At which biaxial strain in the (100) plane does the in-plane stress of Co3NiCu4 (C2) reach -2.12 GPa, within 0.40 GPa? Calculations with PBEsol in VASP answer this. The available settings are -1, -0.5, +0.5 and +1 %. No others can be used.

We start at +0.5 %. The result is 1.95 GPa.

A value that is too high calls for a change of setting. Since more stretching needs more tensile stress, the change went toward -0.5 %. This gave -2.09 GPa. The result lies within the tolerance. No further runs are needed.